At what strain along [100] under uniaxial stress would the transverse strain of Mg2ZnCdSe4 (Pm) reach -0.4 %, within 0.1 %? Calculations with r2SCAN+D3(BJ) in the unnamed code were used to find out. Only a fixed set of settings was available for the simulations: -2, -1, +1 and +2 %.

Starting at -1 %, the calculation returned 0.3 %. With the current value too high, the search drew on a basic fact: a crystal that is stretched in one direction usually shrinks across it. Following it, the next run was made at +1 % and gave -0.3 %. This result fell within the tolerance, so no further runs were needed. In all, the search took two runs.